Here we search for the thickness of a film with (010) faces that gives TiMo (Cmmm) a mean nearest-neighbour distance of 2.6378 Å, to within 0.0020 Å. The calculations are done with r2SCAN, using VASP. Only the following settings are open to us for calculations: 4.6, 6.9, 9.3 and 11.6 Å. Any answer must come from one of these.

The search starts at 11.6 Å, where the result is 2.6675 Å. A value that is too high at an extreme setting narrows the search a good deal: only the settings on one side are left. Following this, we move on to 6.9 Å. The calculation gives 2.6662 Å. The value moved toward the target without reaching it. The next run goes further, to 4.6 Å, and gives 2.6367 Å. So the answer is 4.6 Å, where the value is 2.6367 Å. We reached the target of 2.6378 Å in three runs.